We want to know at which pressure the change in volume per atom of Ga2B2PN3 (Pmm2) reaches −4.72 %, within 0.30 %. We answer this with PBE+D3(BJ) calculations in Quantum ESPRESSO. Runs are available at 2, 4, 6 and 8 GPa and at no other settings.

At 6 GPa, the starting point, the calculation yields −6.62 %. Since the result is below the target and one run gives no direction, we add a run at 2 GPa, which yields −2.69 %. Drawing a straight line through the last two points puts the target near 4.1 GPa. We run the closest available setting, 4 GPa, and obtain −4.91 %. With this result inside the tolerance, we stop after three runs.